The question here is which of the 13 crystals of space group P2_1/m comes to a formation energy of −0.8642 eV/atom, to within 0.1000 eV/atom. Calculations are done one candidate at a time, with r2SCAN in the unnamed code. The mean atomic mass of each candidate is already known and is listed below.

| candidate | mean atomic mass (u) |
|---|---|
| Zr2HfN3 | 67 |
| HfTiSi2 | 71 |
| PbTiO3 | 61 |
| AuSn | 158 |
| Si2GeN4 | 26 |
| La2Si2O7 | 41 |
| AlAg | 67 |
| PdPtSiGe | 101 |
| Ni3Te2 | 86 |
| Pt2SiGe | 123 |
| Y2Si2O7 | 31 |
| Sc2Si2O7 | 23 |
| GeSn2N4 | 52 |

The choice was guided by earlier results for crystals of space group P2_1/m: where the mean atomic mass is higher, the formation energy is mostly higher as well.

PbTiO3 is calculated first and gives −2.5316 eV/atom.

Too low. Moving to a higher mean atomic mass, the search takes PdPtSiGe, at 101 u, which returns −0.5316 eV/atom.

Draw a straight line through the last two results. It reaches the target near a mean atomic mass of 94 u. The closest remaining candidate is Ni3Te2 (86 u), and it gives −0.1485 eV/atom.

The rule of thumb fails for Ni3Te2: its result is further from the target than before. Mean atomic mass therefore cannot be the only factor, and the search continues. With the result too high, the next choice is Zr2HfN3, which has a lower mean atomic mass (67 u). The calculation gives −1.9298 eV/atom.

Taking the last two results as points on a straight line places the target at a mean atomic mass near 78 u. With 71 u, HfTiSi2 is the nearest remaining candidate. It gives −0.8101 eV/atom.

This crystal meets the target within the tolerance, and the search finished after five runs.